Fermi velocity of VMoC (P3m1) as a function of biaxial strain in the (11-20) plane

I ran r2SCAN in VASP to find the biaxial strain in the (11-20) plane at which VMoC (P3m1) reaches a Fermi velocity of 4.72 ×10⁵ m/s. The tolerance was 0.01 ×10⁵ m/s. At the moment the only settings I can compute are -1, -0.5, 0, +0.5 and +1 %.

At 0 %, the first result is 4.84 ×10⁵ m/s. The value is above the target. With a single run the direction is unclear, so I tried -1 %. That gives 4.92 ×10⁵ m/s. From the last two runs, a linear estimate gives about +1.50 %. The closest available choice is +1 %. The result there is 4.73 ×10⁵ m/s. That is within the tolerance, so the search stops here.

Below are all the runs I just described, in the order they were made.

```
strain (%)  mean Fermi velocity (×10⁵ m/s)
0                                     4.84
-1                                    4.92
1                                     4.73
```